At what biaxial strain in the (001) plane does the density of Ba4FeNiO8 (Pc) reach 5.20 g/cm³, to within 0.01 g/cm³? We answer this with calculations using CHGNet 0.3.0 in the chgnet package. It should be borne in mind that the computations are limited to 0, +0.75, +1.5 and +2.25 %.

The opening run is made at 0 %, and it returns 5.32 g/cm³. Our value is too high at this stage. Since stretching a crystal usually lowers its density, the next setting to try is +0.75 %, and it gives 5.28 g/cm³. Drawing a straight line through the two most recent results, we expect the target near +2.25 %. We therefore run at +2.25 %, the closest setting to hand, and obtain 5.20 g/cm³. We are within the tolerance, so the search is complete.